Tuning the band gap of Ga4SeS3 (P3m1) by biaxial strain in the (0001) plane

Target: a band gap of 1.59 eV for Ga4SeS3 (P3m1), within 0.01 eV. Setting varied: biaxial strain in the (0001) plane. Method: r2SCAN+D3(BJ) in GPAW 26.7.0. Values are available at 0, +0.5, +1 and +1.5 %. Other settings have no entries.

The search begins at 0 %, with a result of 1.79 eV.

The first result, from an end setting, was too high. Settings on one side are all that is left. We try +1 % next. The result is 1.70 eV.

The direction is right, but the step was too small. A run at +1.5 % gives 1.59 eV.

The result is within the tolerance, so no further run is needed.